## Screening of crystals that contain aluminium for a specified minimum direct gap

Using LDA in CP2K, we calculated the minimum direct gap for one candidate at a time in order to find which of 8 crystals that contain aluminium reaches 6.143 eV within 0.030 eV. For reference, the previously calculated formation energy of each candidate is given in the table.

| candidate | structure | formation energy (eV/atom) |
|---|---|---|
| Al2GaAsN4 | Pm | -0.8112 |
| AlGa4Sb5 | R3m | -0.1546 |
| Al2TeSe | P3m1 | -0.5132 |
| AlGaInAs3 | Cm | -0.3382 |
| Al2GaSb2P | Cm | -0.2803 |
| AlN | rock salt | -1.6768 |
| Sc2AlIn3N6 | P2/m | -0.9807 |
| Al4AsP3 | Amm2 | -0.5974 |

The selection relied on a trend seen in earlier results for crystals that contain aluminium, in which a higher formation energy usually accompanies a smaller minimum direct gap.

For the first candidate, Sc2AlIn3N6, the calculation gave 1.316 eV. The result lies below the target. The next candidate, AlN, has a lower formation energy (-1.6768 eV/atom) and gave 6.136 eV. This crystal thus satisfies the target of 6.143 eV and concludes the search.